Searching films with (110) faces for a wanted ionisation energy

This search asks which of 11 films with (110) faces reaches an ionisation energy of 4.819 eV, within 0.060 eV. We use LDA in GPAW and calculate one candidate at a time. Before these calculations, the structures had been relaxed with another method, HSE06. Earlier calculations already give the band gap of each candidate, as listed in the following table.

| candidate | crystal structure | film | band gap (eV) |
|---|---|---|---|
| MgVO3(110) | Cmcm | 9.3 Å | 0.30 |
| Cs4TlCl5(110) | I4 | 22.7 Å | 3.94 |
| Sr2SnO4(110) | Cmce | 13.0 Å | 2.37 |
| AlWO4(110) | C2/m | 14.5 Å | 0.72 |
| Ba3ZnN2O(110) | P4/mmm | 14.4 Å | 0.23 |
| In2GeTe(110) | I-42d | 9.0 Å | 0.76 |
| Pb3TeSe2(110) | P2/m | 3.8 Å | 0.23 |
| Ga2GeTe(110) | I-42d | 8.4 Å | 0.58 |
| Cu2SiS3(110) | Cmc2_1 | 16.3 Å | 1.45 |
| SiN2(110) | Pa-3 | 9.4 Å | 0.75 |
| CdSn4Se5(110) | I4/m | 13.2 Å | 0.40 |

Earlier results for films with (110) faces show that those with a larger band gap mostly have a higher ionisation energy. We used this to guide our choice of candidates.

The calculation for AlWO4(110), the first candidate, gives 5.696 eV. That is too high. The next candidate should have a smaller band gap, so we choose Ba3ZnN2O(110), with 0.23 eV, and obtain 2.704 eV. Drawing a straight line through the last two results, we expect the target near a band gap of 0.58 eV. The closest remaining candidate is Ga2GeTe(110) (0.58 eV), which yields 4.833 eV. This crystal fulfils the target of 4.819 eV. It is the one we were looking for, found after three runs.